For TiSn2S6 (P-3m1), we search for the biaxial strain in the (0001) plane that brings the density to 4.05 g/cm³ within 0.01 g/cm³. Each run is a PBE+D3(BJ) calculation in VASP. For this question the available settings are -2.4, -1.2, 0, +1.2 and +2.4 %. Intermediate values cannot be run.

A first run at 0 % yields 4.17 g/cm³. The result so far is too high, and stretching a crystal usually lowers its density. On that basis the search continues with +1.2 %, which returns 4.10 g/cm³. A straight line through the last two runs reaches the target at about +2.1 %. The nearest available setting is +2.4 %, which gives 4.05 g/cm³. This is within the tolerance, so the search ends here.